## How the density of GaInAsN (R3m) responds to biaxial strain in the (11-20) plane

The target is a density of 6.01 g/cm³ for GaInAsN (R3m), with a tolerance of 0.01 g/cm³. The setting varied is the biaxial strain in the (11-20) plane. Each run uses PBEsol in Quantum ESPRESSO 7.5. Only the settings -2, -1, 0, +1 and +2 % were available for the runs.

At -1 %, the calculation yields 6.11 g/cm³. The result so far is too high. It is known that stretching a crystal usually lowers its density. The next run therefore uses 0 %. It gives 6.09 g/cm³.

The target has not yet been reached in this direction. We go on to +1 %. The result is 6.05 g/cm³. The last two runs suggest, on a straight line, a setting of about +2.0 %. The closest available choice is +2 %, which gives 6.01 g/cm³. The result falls within the tolerance. In total, the search took four runs.

All runs are collected in the following table. They appear in the order in which they were carried out.

```
strain (%)	density (g/cm³)
-1	6.11
0	6.09
1	6.05
2	6.01
```